Finding the strain along [0001] under uniaxial stress that gives Si4SnC5 (P3m1) the wanted uniaxial stress

Our question is this: which strain along [0001] under uniaxial stress brings the uniaxial stress of Si4SnC5 (P3m1) to -8.54 GPa, to within 0.80 GPa? To find out, we run calculations with MACE-MPA-0 in MACE 0.3.16. The available settings are -2, -1, +1 and +2 %, and runs can only be done at these values.

The calculation at +1 % comes first and gives 4.09 GPa. The current result is too high. We can use what we know, namely that more stretching needs more tensile stress, to pick -1 % as the next setting. It gives -4.36 GPa. With a straight line through the two latest results, we expect the target near -2.0 %. The nearest setting we have is -2 %, and there we get -9.05 GPa. This falls within the tolerance, so the search is finished.